For MgAl2C2 (P-3m1), I want to know at which biaxial strain in the (0001) plane the minimum direct gap equals 2.963 eV to within 0.006 eV. I run CP2K with PBEsol at a series of settings to find out. I have set up calculations at -1.2, 0, +1.2 and +2.4 % only. Settings between these values are not possible.

My first calculation was at 0 %. The result is 2.950 eV. The result lies below the target. To find out which way to go, I added a run at −1.2 %, with a result of 2.964 eV. This is within the tolerance, so I stopped the search after two runs. The runs, interpolated, give about −1.11 % as the setting for exactly 2.963 eV.